Tuning the density of ZnSnTeSe (Pm) by biaxial strain in the (001) plane

The biaxial strain in the (001) plane giving a density of 5.54 g/cm³ ± 0.02 g/cm³ for ZnSnTeSe (Pm) is sought. Runs are made with r2SCAN in GPAW 26.7.0. The available settings are limited to -3, -2, -1 and 0 %.

A first run at 0 % gives 5.35 g/cm³. The value so far is too low. Since stretching a crystal usually lowers its density, the next setting was taken on the side this indicates: −2 %, which gave 5.55 g/cm³. The value is within the tolerance, and the search was stopped here, after two runs.